We look for the biaxial strain in the (0001) plane at which the strain normal to the plane of RhRu5 (P-3m1) equals 1.391 %, allowing a tolerance of 0.100 %. The answer comes from calculations with PBE in GPAW. Calculations are available only at the following settings: -2.4, -1.2, +1.2 and +2.4 %.

At -1.2 %, the starting point, the result is 0.685 %. Because a crystal that is stretched in a plane usually gets thinner across it, a result that is too low tells us which side to search on. The next run uses -2.4 % and gives 1.399 %. Since this lies within the tolerance, the search is finished.